For La2CuPdSb4 (P-4m2), we search for the biaxial strain in the (001) plane that gives a mean nearest-neighbour distance of 2.929 Å within 0.005 Å, calculating each setting with PET-MAD-S 1.6 in UPET. Keep in mind that calculations are available only at -3, -1.5, 0, +1.5 and +3 %, so the answer has to be one of these settings.

A first run at 0 % gives 2.951 Å. So far the result is too high. Recall that stretching a crystal usually moves its atoms apart. Following that, we try -1.5 % next and obtain 2.927 Å. This meets the target of 2.929 Å within the tolerance, so no further runs are needed.